Among 8 crystals of space group C2 that contain silver, one with a formation energy of -0.0471 eV/atom is sought. The tolerance is 0.0100 eV/atom. Candidates are calculated one after another with PBE in Quantum ESPRESSO. The table below lists the known mean atomic mass of each candidate.

| candidate | mean atomic mass (u) |
|---|---|
| Ag6TeSBr2 | 96.7 |
| Ag6TeSCl2 | 87.8 |
| LiCuAg6O4 | 65.1 |
| Ag6TeSI2 | 106.1 |
| LiTaNbAgO6 | 48.5 |
| Al8Ag2PtRu | 60.6 |
| In2CuAgSe2S2 | 77.9 |
| In3Ag7 | 110.0 |

For crystals of space group C2 that contain silver, earlier results link mean atomic mass and formation energy. A higher value of one mostly comes with a higher value of the other. The choice of candidates follows this.

Candidate 1 is In2CuAgSe2S2, with a formation energy of -0.4410 eV/atom.

The result is too low. So the search turns to a higher mean atomic mass. The choice is Ag6TeSBr2, at 96.7 u. Its result is -0.1723 eV/atom.

A straight line through the last two results puts the target at a mean atomic mass of about 105.5 u. Among the remaining candidates, Ag6TeSI2 comes nearest, at 106.1 u. It gives -0.1228 eV/atom.

This result is too low. A crystal with a higher mean atomic mass is therefore next. This is In3Ag7, with a mean atomic mass of 110.0 u. It gives -0.0407 eV/atom.

The target of -0.0471 eV/atom is reached within the tolerance. This crystal is the answer, found after four runs.